**The effective electron mass of crystals of three elements: a screening for a target value**

Out of 15 crystals of three elements, one is sought whose effective electron mass equals 0.445 mₑ within 0.020 mₑ. The effective electron mass is computed candidate by candidate with RPBE+D3 in GPAW. The geometries used here come from an earlier relaxation with PBE.

Previous calculations have determined the minimum direct gap of all candidates. The table gives these results.

```
candidate  structure  minimum direct gap (eV)
Al5GaN6         P31m                      3.7
AlGa2As3      P6_3mc                      0.7
AlGa3Se6          Cm                      0.8
MgZnSe2         P3m1                      1.7
Li2AgF3     P6_3/mcm                      2.1
SnSiO4          P2_1                      2.6
AlGa2P3       P6_3mc                      1.7
AlGa3S6           Cm                      1.3
KSrCl3        P4/mbm                      5.0
GaAsO4        P3_121                      3.3
KSrBr3        P4/mbm                      4.2
AlIn5P6         P3m1                      0.8
AlGa2N3       P6_3mc                      2.4
GaBiO4        P3_121                      1.2
AlGa3O6           Cm                      2.6
```

Among crystals of three elements, the minimum direct gap and the effective electron mass mostly rise together, according to earlier results. The search uses this relation.

For the first candidate, AlGa3S6, the effective electron mass is 0.187 mₑ. The value falls short of the target, so the search moves to a larger minimum direct gap. The next candidate, GaAsO4, has 3.3 eV. It yields 0.461 mₑ. This crystal is therefore the one sought, and the search ends.